This search sought the biaxial strain in the (0001) plane giving Ga3InS4 (P3m1) a mean nearest-neighbour distance of 2.4118 Å, within 0.0020 Å. All runs used rev-vdW-DF2 with VASP. Runs were possible only at -1, 0, +1 and +2 %.

The first run, at −1 %, gave 2.3902 Å. The last value came out too low. As stretching a crystal usually moves its atoms apart, the appropriate side was clear, and 0 % produced 2.4003 Å.

A linear estimate from the last two runs put the target near +1.1 %. The run at +1 %, the closest setting available, gave 2.4105 Å. This was close enough to 2.4118 Å to end the search. In total it took three runs.

All runs described above are listed below in the order in which they were made.

\begin{tabular}{lr}
\hline
strain (\%) & mean nearest-neighbour distance (Å) \\
\hline
-1 & 2.3902 \\
0 & 2.4003 \\
1 & 2.4105 \\
\hline
\end{tabular}